Here are 11 crystals that contain indium. We want one whose Fermi velocity comes to 8.454 ×10⁵ m/s, within 0.300 ×10⁵ m/s. Candidates are calculated one after another with HSE06 in VASP. The atomic positions and cells come from an earlier relaxation with r2SCAN.

The mean atomic mass of each candidate is known in advance, as the table shows:

```
candidate	structure	mean atomic mass (u)
InTe	rock salt	121.2
InCuPd2	Heusler	97.8
InNiSb	half-Heusler	98.4
InSb	C2/m	118.3
InPd3	Cu3Au type	108.5
InAu3	Cu3Au type	176.4
GaInAs2	R-3m	83.6
InCu3	Cu3Au type	76.4
V2In	I4/mmm	72.2
InAg3	Cu3Au type	109.6
InAs	NiAs type	94.9
```

Among crystals that contain indium, a higher mean atomic mass usually goes with a higher Fermi velocity. The search uses this as a guide.

Starting with InNiSb, we get 9.267 ×10⁵ m/s. The result is too high. The next pick is InAs, with a lower mean atomic mass of 94.9 u. It returns 8.717 ×10⁵ m/s. It lies within the tolerance, so this is the crystal that was sought. The search took two runs.